### Crystals of space group P4/mmm: screening for a target formation energy

Among 14 crystals of space group P4/mmm, a crystal with a formation energy of -2.2230 eV/atom is sought, within a tolerance of 0.1000 eV/atom. Each candidate is calculated in turn, with MACE-MPA-0 in MACE 0.3.16.

The table below lists the mean nearest-neighbour distance of the candidates, taken from previous calculations.

```
candidate	mean nearest-neighbour distance (Å)
BaSrTi2O6	2.1454
CsGaRe2O6	2.0193
Al2RhMo	2.6313
Ge2TeSe	2.9175
CsLuTi2O6	2.1047
Zr3HfN4	2.2664
Ta2RuW	2.7791
MgZrAl2O6	1.9686
Ba2NbBiO6	2.2814
SrCaSn2O6	2.2081
KTa2AgO6	2.1723
Ti2FeSnC	2.1870
Nb5Mo3	2.7840
ZrCrCN	2.1829
```

Among crystals of space group P4/mmm, a larger mean nearest-neighbour distance has in earlier results mostly gone with a higher formation energy, and the selection is made accordingly.

1. Starting with Zr3HfN4, the result was -1.7622 eV/atom.
2. Too high. Following the rule of thumb, BaSrTi2O6 was chosen next for its smaller mean nearest-neighbour distance of 2.1454 Å, and it gave -3.2580 eV/atom.
3. A linear estimate from the last two results placed the target at a mean nearest-neighbour distance of about 2.2291 Å. The nearest candidate left was SrCaSn2O6 (2.2081 Å), which gave -2.2852 eV/atom.

The result matches the target of -2.2230 eV/atom, so this is the crystal that was looked for. The search took three runs.